The question is at which pressure the lattice parameter c of ZrSiS4 (I4_1/amd) reaches 7.373 Å, within 0.002 Å. Calculations with PET-OMat-S in UPET are used to answer it. No settings other than 0, 1, 2 and 4 GPa can be run.

At 0 GPa, the first calculation gives 7.378 Å. So far the value is too high. The relevant fact is that pressure usually shortens the lattice parameters. Accordingly, 2 GPa is tried next. Its result is 7.357 Å. With the target between the values at 0 GPa and 2 GPa, the search moves to 1 GPa. This run gives 7.367 Å. No available setting meets the target of 7.373 Å. The results for 0 GPa and 1 GPa lie on either side of it. 0 GPa comes closest, at 7.378 Å. Linear interpolation places the target near 0.5 GPa.